The pressure at which CaSi2 (R-3m) reaches a given shortest interatomic distance

Let us ask at what pressure the shortest interatomic distance of CaSi2 (R-3m) equals 2.331 Å, allowing a tolerance of 0.005 Å. The answer comes from calculations with PBEsol, made in the unnamed code. Calculations are available only at the following settings: -2, -1, 0, 0.3, 0.7, 1.5, 3, 5, 7.5 and 10 GPa.

We begin at 0 GPa and obtain 2.362 Å.

It helps here to recall that pressure usually brings the atoms closer together. The value obtained so far is too high, so the next run uses 1.5 GPa, on the side this indicates, and yields 2.346 Å.

A linear estimate from the last two runs places the target near 2.91 GPa. We take the nearest available setting, 3 GPa, and obtain 2.332 Å.

This is close enough to the target, and no further run is needed.